## Al2SbP (R3m): setting the lattice parameter a through the choice of pressure

I searched for the pressure that gives Al2SbP (R3m) a lattice parameter a of 4.0752 Å, accepting a deviation of 0.0070 Å. All runs used r2SCAN with VASP. Runs are possible at 0, 2, 4 and 8 GPa and at no other settings.

At 4 GPa, the calculation gives 4.0392 Å. At this point the result is too low. It is known that pressure usually shortens the lattice parameters, so the search moves to 2 GPa. This gives 4.0740 Å. This agrees with 4.0752 Å within the tolerance, so no further runs are needed.